# Controlling the band gap of GaSe (single layer) by biaxial strain in its plane

At what biaxial strain in its plane does the band gap of GaSe (single layer) reach 1.214 eV within 0.040 eV? Runs with PBEsol in FLEUR settle this. Calculations are available only at 0, +1, +2 and +4 %, so the answer must be chosen from these settings.

The first run, at 0 %, gives 2.086 eV.

A value above the target at the extreme first setting leaves only the settings on one side. Of these, +2 % comes next and yields 1.631 eV.

From a linear estimate based on the last two runs, the target should lie near +3.8 %. The run at +4 %, the nearest available setting, gives 1.218 eV.

This meets the target of 1.214 eV within the tolerance, and no further runs are needed.